Among 13 crystals that contain selenium, which one reaches an effective electron mass of 0.193 mₑ, within 0.020 mₑ? We calculate the effective electron mass with r2SCAN+rVV10 in VASP, candidate by candidate. For each candidate, earlier calculations provide the minimum direct gap. These values are collected below.

```
candidate    structure  minimum direct gap (eV)
ZrSn2Se3S3          Cm                     0.99
Ge2Sn2Te3Se         Pm                     0.68
GeBi2Sb2Se7       P3m1                     0.40
HgPbSe2             Cm                     1.11
SiSe2             Ibam                     2.22
Hf3SeS5           P3m1                     1.71
MoTeSe          P6_3mc                     1.30
ZnPbSe2             Cm                     1.37
WMoSe3S           P3m1                     1.51
GeBiSb3Se7        P3m1                     0.31
InSe          P6_3/mmc                     0.83
ScGaTeSe2          R3m                     1.52
PtSnSe2S2         P2/m                     1.36
```

The trend holds within crystals that contain selenium. Earlier results link a larger minimum direct gap to a larger effective electron mass in most cases. So the minimum direct gap guides the choice.

The search begins with WMoSe3S, which gives 0.553 mₑ. The last result is too high. So the next candidate has a smaller minimum direct gap: Ge2Sn2Te3Se, at 0.68 eV. It gives 0.197 mₑ. This is the crystal we wanted. No further candidates are needed.